### Screening crystals that contain zinc by minimum direct gap

Among 13 crystals that contain zinc, we look for one with a minimum direct gap of 1.8 eV, to within 0.1 eV. Candidates are calculated one after another with mBJ in VASP. The structures used here are those relaxed with PBE.

The table below gives the known mean atomic mass of each candidate.

| candidate | structure | mean atomic mass (u) |
|---|---|---|
| MgZnO2 | C2/m | 30.4 |
| Zn3CdO4 | P3m1 | 46.6 |
| Zn5Te3Se2 | R3m | 86.8 |
| ZnCd3Te2Se2 | P3m1 | 102.0 |
| RbZn2BO3F2 | R32 | 34.8 |
| K2ZrZnO4 | F-43m | 37.3 |
| Zn2HgO3 | Cm | 63.2 |
| Zn2As2O7 | C2/m | 35.7 |
| Zn4CdTe4S | Imm2 | 91.6 |
| Li2ZnO2 | P2_1/c | 22.3 |
| MgZn2CdSe4 | Pm | 72.9 |
| ZnGeO3 | C2/c | 37.2 |
| Zn6Te2SeS3 | P3m1 | 68.6 |

The choice is guided by earlier results for crystals that contain zinc: in these, a higher mean atomic mass mostly comes with a smaller minimum direct gap.

For Zn2HgO3, the first candidate, the calculated minimum direct gap is 0.9 eV. The value is below the target. The next candidate, Zn3CdO4, has a lower mean atomic mass of 46.6 u and yields 1.8 eV. This crystal meets the target 1.8 eV within the tolerance, so it is the one sought. The search ends after two runs.